For CaNi4O8 (R-3m), I searched for the biaxial strain in the (0001) plane that gives a mean nearest-neighbour distance of 1.939 Å within 0.001 Å, using calculations with PBE in VASP. The settings available to me were -3.6, -2.4, -1.2 and 0 %, and no others.

I began with a run at -2.4 %, which gave 1.932 Å. The value so far was too low. Since stretching a crystal usually moves its atoms apart, I moved to 0 %, which gave 1.946 Å. The straight line through the two most recent points meets the target at about -1.2 %, so I chose -1.2 % as the nearest possible setting. This gave 1.939 Å. That is close enough to the target of 1.939 Å, and the search ended after three runs.